We asked at which biaxial strain in the (001) plane the volume per atom of Zn6Te3Se2S (Pm) reaches 23.91 Å³, to within 0.10 Å³, and answered this with PBEsol calculations in VASP 6.6.1. Only the settings -3, -1.5, 0, +1.5 and +3 % are accessible in these calculations.

We started at 0 %, which gives 24.47 Å³. Our value is too high. We know that stretching a crystal usually gives it more volume, so the next setting to try is −3 %, and it yields 23.48 Å³.

A straight line through the last two runs reaches the target at about −1.7 %. The nearest available setting is −1.5 %, which gives 23.97 Å³. With this, the target of 23.91 Å³ is met within the tolerance, and the search is finished after three runs.